# Finding the pressure at which PtSi (Pnma) reaches a chosen density

Suppose we need PtSi (Pnma) with a density of 12.477 g/cm³, within 0.040 g/cm³. Which pressure achieves this? Calculations with PBE in SIESTA 5.4.2 will tell. Calculations are available only at the following settings: 0, 4, 8 and 12 GPa.

The first run, at 0 GPa, gives 11.956 g/cm³. Physics tells us that pressure raises the density. With the current value too low, the search moves to 8 GPa, which gives 12.470 g/cm³. Here the result meets the target within the tolerance, and the search is complete after two runs.